Sought: the pressure that brings the mean nearest-neighbour distance of Ta3NbCN3 (Cm) to 2.0048 Å, within 0.0010 Å. Each run uses PBE in CP2K. Only the settings 0, 3, 6 and 12 GPa are available for calculation, and no values in between can be run.

A first run at 0 GPa yields 2.0124 Å. It is known that pressure usually brings the atoms closer together. Because the current value is too high, the next run used 6 GPa and obtained 1.9974 Å. Drawing a straight line through the last two results puts the target near 3.0 GPa. The run at 3 GPa, the nearest setting, gives 2.0047 Å. That result is within the tolerance, and the search stops after three runs.